# Screening crystals that contain oxygen for a target volume per atom

Target: a volume per atom of 13.88 Å³, within 0.20 Å³, among 13 crystals that contain oxygen. Candidates are computed in turn with MACE-MPA-0 in MACE.

The table gives the known mean atomic mass for every candidate.

| candidate | mean atomic mass (u) |
|---|---|
| ReMoO6 (P4/mmm) | 47.27 |
| NaLiO2 (P4/mmm) | 15.48 |
| ZrHfNbPb3O9 (P3m1) | 75.21 |
| MgSO4 (Pnma) | 20.06 |
| Mg2Zn2SiGeO8 (Imm2) | 29.15 |
| LaTiSO2 (P4/mmm) | 50.17 |
| ZrHf2TiO8 (P-4m2) | 52.01 |
| SrNb2PbO6 (Fm-3m) | 57.66 |
| SiP2O7 (P2_1/c) | 20.20 |
| Sc2CuPbO6 (P-6m2) | 45.67 |
| Na4B2O5 (C2/c) | 17.60 |
| Si2Bi2O (I4/mmm) | 98.03 |
| YAlO3 (Cc) | 32.78 |

Among crystals that contain oxygen, those whose mean atomic mass is higher have mostly shown a larger volume per atom in earlier results. The search uses this as a guide. First up is ZrHfNbPb3O9, at 14.79 Å³. This is too high. The next candidate should have a lower mean atomic mass. SrNb2PbO6, at 57.66 u, gives 13.82 Å³. This is the crystal that was wanted, and the search ends.